The target is a volume per atom of 18.54 Å³ (within 0.04 Å³) for GeSn4C3 (P3m1). Calculations with rev-vdW-DF2 in VASP locate the required biaxial strain in the (11-20) plane. We considered exclusively the values -3.6, -2.4, -1.2 and 0 %.

Initially, at 0 %, the value is 19.00 Å³. Physical reasoning sets the next step: stretching a crystal usually gives it more volume. As the value is too high, the search continues at −1.2 % and obtains 18.74 Å³. Following a straight line through the latest pair of runs points to roughly −2.1 %. The calculation at −2.4 % returns 18.52 Å³. Since this matches the target of 18.54 Å³ within the tolerance, no further runs are needed.